On the thickness of a film with (100) faces at which InAlN2 (Pna2_1) attains a prescribed surface energy

Calculations with VASP, using PBE, are employed to determine the thickness of a film with (100) faces at which the surface energy of InAlN2 (Pna2_1) equals 1.588 J/m² to within 0.002 J/m². Calculations are, however, available only at 5.8, 8.6, 11.5 and 14.4 Å, so the answer must be drawn from these settings alone.

We begin at 5.8 Å, which gives 1.453 J/m². At the extreme setting tried first, the value came out too low. This leaves only the settings on one side of it, and of these 11.5 Å is the next to be tried, yielding 1.585 J/m². Continuing in the same direction to 14.4 Å, one obtains 1.589 J/m². With the target met to within the tolerance, nothing further is required.